The goal is a band gap of 4.04 eV, within 0.01 eV, for KTaO3 (cubic perovskite), and the setting we vary is the biaxial strain in the (111) plane. All runs use PBE0 in VASP. These calculations start from structures that had already been relaxed with PBEsol. Runs are only possible at the following settings: 0, +0.8, +1.6 and +2.4 %.

Starting from 0 %, the result is 4.25 eV. Since the extreme setting we began with gave a value that was too high, the search could only proceed in one direction. Running +1.6 % next gave 4.12 eV.

A linear estimate based on the last two runs suggests about +2.58 %, so the next run is at +2.4 %, which comes out at 4.04 eV. This lies within the tolerance of the target, so the search ends here, after three runs.